## Dependence of the mean nearest-neighbour distance of Al2GeSe (I-42d) on the biaxial strain in the (001) plane

For Al2GeSe (I-42d), the biaxial strain in the (001) plane is varied until the calculated mean nearest-neighbour distance equals 2.4501 Å within 0.0010 Å. All runs use HSE06 in VASP. Calculations are available only at the settings -2.4, -1.6, -0.8 and 0 %.

The first run, at 0 %, gives 2.4624 Å.

It is established that stretching a crystal usually moves its atoms apart. Since the value so far is too high, the search moved to -1.6 %, where the calculation gave 2.4495 Å.

Since this value is within the tolerance of the target value, no further runs are needed.

Between the runs, an interpolated estimate gives about -1.526 % as the setting for exactly 2.4501 Å.